# Finding which of the crystals that contain calcium reach a wanted effective electron mass

Among 12 crystals that contain calcium, a crystal with an effective electron mass of 0.14 mₑ is sought, with a tolerance of 0.03 mₑ. Each candidate is calculated in turn, using PBE in CP2K 2026.2. The structures were not relaxed at the level used here. They were relaxed beforehand with r2SCAN.

For each candidate, the band gap is available from earlier calculations. The table that follows gives these values.

| candidate | band gap (eV) |
|---|---|
| CaCdC2O6 (P2_1/c) | 3.856 |
| Ca3Zn2CdSe3S3 (P31m) | 1.550 |
| SrCaTi2O6 (P4/mmm) | 1.831 |
| Ca3CdC4O12 (P-1) | 4.175 |
| Ca5ZnO6 (P-6m2) | 2.394 |
| Ca2YNbO6 (Cc) | 3.401 |
| BaCaHf2O6 (P4/mmm) | 3.632 |
| Ca2NbBiO6 (Amm2) | 3.170 |
| CaAl2C2 (P-3m1) | 0.808 |
| Ca2TiSnO6 (P4/mmm) | 1.829 |
| BaCaZr2O6 (Cmcm) | 3.518 |
| Ca2NbBiO6 (I4/m) | 1.990 |

The choice of candidates rests on earlier results for crystals that contain calcium. In these, the effective electron mass is mostly larger where the band gap is larger.

Ca3CdC4O12 is calculated first. The result is 1.12 mₑ.

Since the result lies above the target, a crystal with a smaller band gap is taken next: Ca5ZnO6, at 2.394 eV, which gives 0.49 mₑ.

A straight line through the last two results puts the target at a band gap of about 1.405 eV. Of the crystals left, Ca3Zn2CdSe3S3 comes nearest (1.550 eV) and gives 0.16 mₑ.

This crystal is therefore the one that was sought.